Which share of K replaced by Rb gives KH (rock salt) a lattice parameter a of 5.77 Å, within 0.02 Å? Calculations with PBEsol in Quantum ESPRESSO settle this. We can run the calculations only at 0, 25, 50, 75 and 100 %.

We begin with 75 %, which gives 5.85 Å. This is too high, and one run does not show which way to go, so we try 100 % next. It gives 5.92 Å. From the last two runs, a linear estimate gives about 46 %. The nearest setting we can use is 50 %, and it gives 5.76 Å. That is within the tolerance, so no further runs are needed.